# Screening crystals that contain indium for a target minimum direct gap

Target minimum direct gap 1.397 eV, tolerance 0.090 eV, among 10 crystals that contain indium. Calculations one candidate at a time, PBEsol in the unnamed plane-wave code. Earlier calculations give the following formation energy for the candidates.

```
candidate,structure,formation energy (eV/atom)
AlIn2P3,Imm2,-0.3284
NbInO4,P-4m2,-2.2028
GaIn2P3,Imm2,-0.2636
Al2InN3,P-3m1,-0.7215
Ga2In5P7,R3m,-0.2382
Al5InAs6,C222,-0.3931
LaLuIn2O6,R32,-2.4560
Al3GaInAs5,R3m,-0.3469
Ga2In2AsP3,Pmm2,-0.2684
KZnInH6,P-6m2,0.1961
```

Guide for the search: in crystals that contain indium, earlier results pair a higher formation energy mostly with a smaller minimum direct gap. The first candidate, Ga2In5P7, gives 0.577 eV. Being below the target, this result points to a crystal with a lower formation energy. Al2InN3, whose formation energy is −0.7215 eV/atom, gives 2.916 eV. A straight line through the last two results puts the target at a formation energy of about −0.4076 eV/atom. Nearest among those left: Al5InAs6 (−0.3931 eV/atom), giving 1.408 eV. This crystal is the one sought. Search complete.